The question here is at which biaxial strain in the (010) plane the volume per atom of CoPd (Pmmn) reaches 13.393 Å³, within 0.007 Å³. We answer it with PET-OMat-S calculations in UPET 0.3.1. Runs can be done at -0.75, 0, +0.75 and +1.5 %, but not at any setting in between or beyond.

We start at 0 % and get 13.336 Å³. The current result is too low. Given that stretching a crystal usually gives it more volume, the setting +0.75 % is the sensible next step, and it yields 13.379 Å³. That moved in the right direction without getting there, so we go on to +1.5 % and get 13.414 Å³. The target of 13.393 Å³ sits between the results of two neighbouring settings, +0.75 % and +1.5 %, but neither result is close enough. +0.75 % is the nearer of the two, with 13.379 Å³. Joining the two results with a straight line gives an estimate of about +1.05 %.